### Identifying one of the crystals that contain scandium with a specified formation energy

This entry records a search among 14 crystals that contain scandium for one with a formation energy of -1.0662 eV/atom, to within 0.1000 eV/atom. Candidates are calculated one after another using PBEsol in GPAW. The mean atomic mass of each candidate, known beforehand, is given in the table below.

| candidate | structure | mean atomic mass (u) |
|---|---|---|
| ScInAg2F6 | Fm-3m | 49.0 |
| MgScS2I | I-4m2 | 52.1 |
| MgSc2Al | Heusler | 35.3 |
| Sc2FeSbO6 | Cm | 36.4 |
| LaScAl2O6 | P-3m1 | 33.4 |
| Ca2Mg2ScHfGe4 | Amm2 | 64.3 |
| LuScAl2S6 | P2_1/c | 46.6 |
| CaMgScGe2 | Cmmm | 50.9 |
| ScAlIn2O6 | P4/mmm | 39.8 |
| ScAlGaInS6 | Cm | 44.9 |
| SrSc2ZrO6 | R32 | 36.5 |
| ScTaCd2O6 | P4/mmm | 54.7 |
| Sc2CoSnO6 | P-6m2 | 36.4 |
| Lu2Mg3Sc | P-3m1 | 78.0 |

Earlier results for crystals that contain scandium show that those with a higher mean atomic mass mostly have a higher formation energy. This trend guides the choice of candidates here.

First, CaMgScGe2 was calculated, giving -0.6274 eV/atom.

The value lies above the target. The next calculation was for ScAlGaInS6, which has a lower mean atomic mass (44.9 u), and the result was -1.0313 eV/atom.

This identifies the crystal in question, and no further candidates were examined.